**Which of the crystals that contain tin has the wanted band gap**

The task is to find, among 11 crystals that contain tin, one with a band gap of 0.744 eV, within 0.080 eV. Candidates are calculated one by one with HSE06@PBE in GPAW. Structure relaxation was done separately, with r2SCAN+rVV10. For guidance, here is the known mean atomic mass of each candidate:

```
candidate,mean atomic mass (u)
TaSn2SbO6 (Pmm2),63.6
SnSeS (P6_3mc),76.6
SnCl2 (CdI2 type),63.2
GeSnSb4Te8 (C2/m),121.4
MgSn5O6 (P4mm),59.5
TaSn2BiO6 (Pmm2),72.3
CdSnO2 (Pmn2_1),65.8
HfPt2SnSe8 (P2/m),109.9
PbSnS2 (P3m1),97.5
ZnSn3O4 (P4mm),60.7
NbSn2BiO6 (R3),63.5
```

Among crystals that contain tin, those with a higher mean atomic mass mostly have a smaller band gap. We use this trend to choose the next candidate.

1. The search begins with TaSn2SbO6. The result is 1.766 eV.
2. Too high. Next comes PbSnS2, whose mean atomic mass is higher at 97.5 u. Its result is 1.166 eV.
3. A straight line through the two latest results hits the target at a mean atomic mass of roughly 121.3 u. The best match left is GeSnSb4Te8 with 121.4 u. Its value is 0.514 eV.
4. A straight line through the last two results puts the target at a mean atomic mass of about 113.0 u. Of the remaining candidates, HfPt2SnSe8 comes nearest, at 109.9 u. It gives 0.788 eV.

The result matches the target within the tolerance. The search ends with this crystal after four runs.